Among 10 crystals that contain strontium, the crystal with a maximum zone-centre phonon frequency without LO shift of 823.0 cm⁻¹, within 30.0 cm⁻¹, was searched for by calculating candidates individually with PBEsol in VASP 6.6.1.

The table below gives the mean nearest-neighbour distance of every candidate as known from previous calculations.

| candidate | mean nearest-neighbour distance (Å) |
|---|---|
| SrTiO3 (I4/mcm) | 2.088 |
| BaSrTe2 (R-3m) | 3.363 |
| Sr2BIN2 (R-3m) | 2.086 |
| Sr3NCl3 (Pm-3m) | 2.834 |
| SrMg2Al (P4/mmm) | 3.136 |
| BaSrHf2O6 (Imm2) | 2.178 |
| Sr2AgIO6 (Fm-3m) | 2.140 |
| SrMg2In (P4/mmm) | 3.192 |
| Sr2ScNbO6 (Amm2) | 2.092 |
| SrAg2Te2 (P-3m1) | 2.915 |

Earlier data for crystals that contain strontium suggest that the mean nearest-neighbour distance and the maximum zone-centre phonon frequency without LO shift vary in opposite directions: where the mean nearest-neighbour distance is larger, the maximum zone-centre phonon frequency without LO shift is mostly lower. The choice of candidates followed this pattern.

The initial candidate was Sr2AgIO6, whose maximum zone-centre phonon frequency without LO shift came out at 617.9 cm⁻¹.

The result lies below the target. The next candidate, Sr2BIN2, has a smaller mean nearest-neighbour distance (2.086 Å) and gave 1716.7 cm⁻¹.

To lower the value, a candidate with a larger mean nearest-neighbour distance was selected. Sr2ScNbO6, with 2.092 Å, gave 783.6 cm⁻¹.

Since the value was too low, SrTiO3 was calculated next, its mean nearest-neighbour distance of 2.088 Å being smaller. The result was 818.7 cm⁻¹.

This crystal thus satisfies the target of 823.0 cm⁻¹ and concludes the search.